Searching among crystals that contain selenium for a chosen effective electron mass

This search covers 12 crystals that contain selenium. The aim is an effective electron mass of 0.402 mₑ, within 0.010 mₑ, calculated with PBEsol in VASP, one crystal after another. For each candidate, the band gap is already known from earlier calculations. The table collects these values.

```
candidate            band gap (eV)
Na2HgSnSe3S (Cm)               0.3
KAuSe (Cmcm)                   1.7
Mg3CdTeSeS2 (Pmm2)             1.4
MgBe3Se4 (P-43m)               2.6
KHgSe (C2/m)                   0.7
ZnIn2Se4 (Aem2)                0.8
Cd7HgSe8 (Cm)                  0.3
SnSe2 (Fdd2)                   1.0
GaCd2AgSe2S2 (Fmm2)            0.6
Zn3CdTe2SeS (Amm2)             0.7
Mg3Pb3SeS5 (P3m1)              0.5
Na6SeS2 (I4/mmm)               2.2
```

For crystals that contain selenium, earlier results link a larger band gap to a larger effective electron mass in most cases. That guides which candidate comes next.

Mg3Pb3SeS5 goes first, with an effective electron mass of 0.358 mₑ. Since the value is too low, we try KHgSe, which has a larger band gap (0.7 eV). Result: 0.240 mₑ. The value for KHgSe drifts away from the target. The band gap guides the search only in part, and we proceed. Since the value is too low, we try KAuSe, which has a larger band gap (1.7 eV). Result: 0.362 mₑ. A straight line through the last two results puts the target at a band gap of about 2.0 eV. Of the candidates left, Na6SeS2 comes nearest (2.2 eV) and gives 0.260 mₑ. This does not fit the rule of thumb: Na6SeS2 lands further from the target. Other things besides the band gap matter, so we keep searching. Since the value is too low, we try MgBe3Se4, which has a larger band gap (2.6 eV). Result: 0.408 mₑ. The result meets the target of 0.402 mₑ, so this crystal is the answer.